Finding the strain along [11-20] under uniaxial stress at which Rb2TeBr3Cl3 (R3m) reaches a chosen mean nearest-neighbour distance

This part asks at which strain along [11-20] under uniaxial stress the mean nearest-neighbour distance of Rb2TeBr3Cl3 (R3m) comes to 2.841 Å, with a tolerance of 0.001 Å. To answer this, calculations were run with PBEsol in VASP. No settings other than 0, +1.5, +3 and +4.5 % can be used in the calculations.

The first run, at +1.5 %, gives 2.847 Å. So far the value is too high, and one run cannot tell which way to go. The second run, at +3 %, gives 2.845 Å.

The direction was right, but the step was not large enough, so +4.5 % is tried next and gives 2.841 Å. The result is within the tolerance, so the search is complete after three runs.